The search covers 9 crystals of space group P-4m2, looking for one with a minimum optical phonon frequency of 108.8 cm⁻¹, within 7.0 cm⁻¹. Each candidate is calculated separately with RPBE in SIESTA.

Earlier calculations give the volume per atom of each candidate, as listed below.

```
candidate  volume per atom (Å³)
NbSiC2                    12.78
TaSiC2                    12.75
Hg4TeS3                   29.23
Al2PN                     15.35
AlInP2                    24.12
ZrGe2Sn                   31.41
HfSiC2                    13.55
MoSiC2                    12.13
AlSbP2                    26.20
```

Earlier results for crystals of space group P-4m2 show that those with a larger volume per atom mostly have a lower minimum optical phonon frequency. This guides the choice of the next candidate.

Calculated first, HfSiC2 yields a minimum optical phonon frequency of 218.8 cm⁻¹. The result lies above the target. We move to a crystal with a larger volume per atom, AlInP2 (24.12 Å³), and get 105.5 cm⁻¹. This is the crystal the search was looking for, found after two runs.